The target is a lattice parameter c of 6.843 Å, within 0.080 Å, among 12 crystals of space group C2. Each candidate is calculated separately with vdW-DF-C09 in SIESTA 5.4.2. Each candidate comes with a known mean atomic mass, listed below.

| candidate | mean atomic mass (u) |
|---|---|
| Ga2Cu2SeS3 | 55.2 |
| LiScAs2O7 | 28.5 |
| Al2Cu2SeS3 | 44.5 |
| LiFeAs2O7 | 29.5 |
| LiGaAs2O7 | 30.8 |
| CdGe2SnO7 | 44.4 |
| In2Cu2SeS3 | 66.5 |
| TiGe4SnO12 | 36.1 |
| NiGeP2Se6 | 66.7 |
| Si2CO6 | 18.2 |
| LiAlAs2O7 | 26.9 |
| NiSnP2Se6 | 71.3 |

The choice is guided by earlier results for crystals of space group C2: where the mean atomic mass is higher, the lattice parameter c is mostly larger as well.

Calculated first, In2Cu2SeS3 gives 5.585 Å. The value is too low, so NiSnP2Se6 is tried next for its higher mean atomic mass of 71.3 u. It gives 6.825 Å. This is the crystal that was looked for, and the search ends.